Search among crystals that contain indium for a given band gap

This section searches 10 crystals that contain indium for one with a band gap of 1.842 eV to within 0.090 eV, calculating the band gap of each candidate in turn with r2SCAN+D3(BJ) in the unnamed code. Table: mean nearest-neighbour distance of the candidates, from earlier calculations.

```
candidate  structure  mean nearest-neighbour distance (Å)
GaInTeSe         R3m                               2.6318
ScInN2          P3m1                               2.1117
InPSe2S2          C2                               2.1791
GaIn3N4       P6_3mc                               2.0197
GaIn3Se3S         Pm                               2.5213
GaIn3S4           Pm                               2.4417
AlInP2          Ima2                               2.4055
InSbTeSe2        R3m                               2.8342
Al2GaInN4        I-4                               1.9266
Y5In3O12          P1                               2.1753
```

For crystals that contain indium, earlier results indicate that the band gap is mostly smaller when the mean nearest-neighbour distance is larger. This is used to select candidates. The first candidate is InSbTeSe2. Its band gap comes out as 0.430 eV. Below target, so the next choice is GaIn3S4, with a smaller mean nearest-neighbour distance of 2.4417 Å. It yields 1.311 eV. From the last two results, a linear estimate places the target at a mean nearest-neighbour distance of about 2.2051 Å. The candidate nearest to this is InPSe2S2, with a mean nearest-neighbour distance of 2.1791 Å. It gives 2.147 eV. This is too high, so a crystal with a larger mean nearest-neighbour distance is next: AlInP2, with a mean nearest-neighbour distance of 2.4055 Å. It gives 1.811 eV. With a deviation from 1.842 eV inside the tolerance, this crystal is the one sought.